### Matching a target transverse speed of sound in AlP (zinc blende) by varying the share of Al replaced by In

The target is a transverse speed of sound of 3.17 km/s for AlP (zinc blende), to within 0.08 km/s. Runs with SevenNet-0 in SevenNet at different values of the share of Al replaced by In are used to locate it. We were able to run the calculations at 0, 25, 50, 75 and 100 %, and at no other settings.

At 0 %, the starting point, the result is 3.64 km/s.
The starting setting was at one end of the range, and the value it produced is too high. This leaves only settings on one side to try. We therefore continue with 25 %, which yields 3.32 km/s.
The change was in the right direction but too small, so we go on to 50 % and obtain 2.93 km/s.
No available setting meets the tolerance. The neighbouring settings 25 % and 50 % give results on either side of the target of 3.17 km/s, but neither is close enough. The closer of the two is 25 %, at 3.32 km/s. A straight line between the two results reaches the target at about 35 %.

All runs discussed so far are summarized in the following table, listed in the sequence in which they were carried out.

| share replaced (%) | transverse speed of sound (km/s) |
|---|---|
| 0 | 3.64 |
| 25 | 3.32 |
| 50 | 2.93 |